**Choosing the thickness of a film with (110) faces that gives NaPb (P4/mmm) a target density of states near the Fermi level**

We want the thickness of a film with (110) faces that brings the density of states near the Fermi level of NaPb (P4/mmm) to 0.77 states/eV per atom, with a tolerance of 0.02 states/eV per atom. To find it, we run calculations with PBE in VASP 6.6.1 at several settings. All crystal structures were first relaxed with PBEsol, and the calculations were then done on those structures. The available settings are limited to 4.8, 7.1, 9.5 and 11.9 Å.

The first run, at 7.1 Å, gives 0.67 states/eV per atom.

We are below the target and need a second point to find the direction. At 4.8 Å, the result is 0.76 states/eV per atom.

This meets the target of 0.77 states/eV per atom within the tolerance, which took two runs in all.